## Protocol: setting the volume per atom of WO3 (P4/nmm) through the strain along [001] under uniaxial stress

At which strain along [001] under uniaxial stress does the volume per atom of WO3 (P4/nmm) reach 14.14 Å³, within 0.01 Å³? This is answered by calculations with PBEsol in VASP 6.6.1. We can perform runs at 0, +0.75, +1.5 and +2.25 %, but at no other settings.

At 0 %, the starting point, the calculation gives 13.94 Å³. The value so far is too low. Since stretching a crystal usually gives it more volume, the next run moves to +1.5 %, which gives 14.07 Å³.

A linear estimate from the last two points puts the target near +2.31 %, so the run is made at +2.25 %, the closest setting available, and gives 14.14 Å³. That is within the tolerance, and no further run is needed.

For reference, every run from the steps above is collected here in the order it was made.

```
strain (%)  volume per atom (Å³)
0                          13.94
1.5                        14.07
2.25                       14.14
```